**Selecting one of the crystals that contain sulfur by its mean nearest-neighbour distance**

Which of 12 crystals that contain sulfur has a mean nearest-neighbour distance of 2.128 Å, within 0.030 Å? The mean nearest-neighbour distance is calculated for one candidate at a time, with SevenNet-l3i5 in SevenNet.

The mean atomic mass of each candidate is already known. It is listed below.

| candidate | mean atomic mass (u) |
|---|---|
| CsTmS2 (R-3m) | 91.5 |
| Ni3SnPbS2 (R-3m) | 80.9 |
| TlPt2S3 (P-3m1) | 115.1 |
| ZrHf2SnS8 (R3m) | 68.6 |
| GaCuS2 (P6_3/mmc) | 49.3 |
| CdAg2SnS4 (Ama2) | 71.9 |
| AlAuS2 (I-42d) | 72.0 |
| FeCu2GeS4 (I-42m) | 48.0 |
| MgZnS2 (P-4m2) | 38.5 |
| Pb4TeSe2S (P2_1/m) | 143.3 |
| Na2V2S3O3 (R3m) | 29.2 |
| Li2NbVS6 (R3) | 35.0 |

The search was guided by earlier results for crystals that contain sulfur. In these, the mean nearest-neighbour distance is mostly larger where the mean atomic mass is higher.

First, CdAg2SnS4 is tried. It gives a mean nearest-neighbour distance of 2.485 Å. This is too high. A crystal with a lower mean atomic mass is next. This is Na2V2S3O3, with a mean atomic mass of 29.2 u. It gives 2.143 Å. This crystal is the one sought. The search needed two runs in total.